Among 10 crystals of the Cu3Au type, we seek one with a density of 5.1 g/cm³ to within 0.5 g/cm³, calculating the density with SevenNet-l3i5 in SevenNet for one candidate at a time. For each candidate, the mean atomic mass is available in advance and is shown below.

```
candidate  mean atomic mass (u)
Ni3Ir                      92.1
Fe3Sb                      72.3
Fe3Pt                      90.7
Pt3Sn                     176.0
TaCo3                      89.4
Nb3Si                      76.7
VIr3                      156.9
Cu3Au                      96.9
La3Al                     110.9
Al3Rh                      46.0
```

In the case of crystals of the Cu3Au type, earlier work shows that a higher mean atomic mass is largely associated with a higher density, and the search is steered accordingly.

1. The search starts with Cu3Au, yielding 12.0 g/cm³.
2. Since the result lies above the target, the next candidate should have a lower mean atomic mass. The choice is Al3Rh (46.0 u), giving 5.3 g/cm³.

This crystal therefore meets the criterion of 5.1 g/cm³, and the search concludes after two runs.